### Finding the strain along [010] under uniaxial stress that gives NiRuSi2 (P2_1) a set volume per atom

We calculate the volume per atom of NiRuSi2 (P2_1) with MACE-MPA-0 in MACE at several values of the strain along [010] under uniaxial stress until it equals 12.21 Å³ within 0.01 Å³. The search is restricted to the settings -2, -1, 0, +1 and +2 %.

The run at 0 % comes out at 12.17 Å³. Because stretching a crystal usually gives it more volume, a value that is too low calls for +2 %. Result: 12.24 Å³. A straight line through the last two runs reaches the target near +1.1 %. The nearest available setting, +1 %, gives 12.21 Å³. The result is close enough to 12.21 Å³, so the search is complete after three runs.